Finding the share of Pb replaced by Ag that gives Pb (fcc) its desired maximum zone-centre vibration frequency

Calculations with PET-OMAD-S, performed in UPET, are used to locate the share of Pb replaced by Ag at which Pb (fcc) has a maximum zone-centre vibration frequency of 65.28 cm⁻¹, within 4.00 cm⁻¹. Calculations are available only at the following settings: 0, 25, 75 and 100 %.

An initial run is made at 100 %, and it gives 174.06 cm⁻¹. Since the first run already used an extreme setting and its result came out too high, there was no choice about the direction of the next step. That step was 25 %, with a result of 76.64 cm⁻¹. The change was in the right sense but too small, and the search proceeds further, to 0 %, where the result is 59.03 cm⁻¹. Between the neighbouring settings 0 % and 25 %, the results straddle 65.28 cm⁻¹, and neither is close enough to count as a success. Of the two, 0 % comes nearer, giving 59.03 cm⁻¹. A linear estimate places the target at roughly 9 %.